The aim is to find the strain along [110] under uniaxial stress at which the maximum atomic spin moment of MnSi (P2_13) reaches 0.959 μB, within 0.007 μB. Calculations with AM05 in SIESTA answer this. The geometries used here come from an earlier relaxation with PBE. The available runs cover the settings 0, +1, +2 and +3 %. No other setting can be run.

At +1 %, the result is 0.912 μB. This value is too low. A single run does not show which way to go, so a second run is made at 0 %. It gives 0.883 μB. The last two runs suggest, by a linear estimate, a setting of about +2.6 %. The closest available one is +3 %. It gives 0.980 μB. Drawing a straight line through the last two points places the target near +2.4 %. At +2 %, the nearest setting, the result is 0.945 μB. The target of 0.959 μB is not reached within the tolerance by any available setting. It lies between the results for +2 % and +3 %, which are neighbours in the range. The result for +2 % is nearer, at 0.945 μB. A linear estimate puts the target at about +2.4 %.